Using PET-OMAD-S in UPET, I searched for the share of Rb replaced by W at which the calculated lattice parameter a of Rb (bcc) equals 4.279 Å to within 0.100 Å. Calculations can be carried out only at the following settings: 0, 25, 50, 75 and 100 %.

My first run used 100 % and gave a value of 3.155 Å. My first run, at an end of the range of settings, fell short of the target. With every remaining setting on one side of it, I continued with 75 % and obtained 3.286 Å. I continued in the same direction to 25 %, as the last step had not gone far enough. This yielded 4.297 Å. This lies within the tolerance around the target of 4.279 Å, so I ended the search after three runs. Interpolating between the runs, exactly 4.279 Å would be reached at about 25.9 %.